Search over biaxial strain in the (010) plane for a target volume per atom in W2TeSe3 (Imm2)

The target is a volume per atom of 21.69 Å³ ± 0.02 Å³ for W2TeSe3 (Imm2). The biaxial strain in the (010) plane is varied, and each setting is evaluated with PET-MAD-S 1.6+D3(BJ) in UPET 0.3.1. Runs can be carried out at -1.5, -1, -0.5 and 0 % and at no other settings.

The search was started at 0 %, where a value of 22.03 Å³ was obtained. It is known that stretching a crystal usually gives it more volume. Because the current value is too high, −1 % was chosen next, and it yielded 21.70 Å³. This lies within the tolerance, and the search was completed.